# Dependence of the mean nearest-neighbour distance of Ge2As2Te5 (P-3m1) on biaxial strain in the (0001) plane

Calculations with LDA in CP2K are used to identify the biaxial strain in the (0001) plane that brings the mean nearest-neighbour distance of Ge2As2Te5 (P-3m1) to 2.891 Å, within 0.002 Å. Results can be obtained at -1.6, -0.8, 0, +0.8 and +1.6 %, and at no other settings.

At -0.8 %, the first run produces a value of 2.862 Å. The result so far is too low. The relation that stretching a crystal usually moves its atoms apart determines the side on which the search continues, and the calculation at +0.8 % yields 2.882 Å. A linear estimate based on the last two results places the target near +1.52 %. The run is therefore made at +1.6 %, the closest available setting, and yields 2.892 Å. With this result the target of 2.891 Å is met within the tolerance, and the search is complete.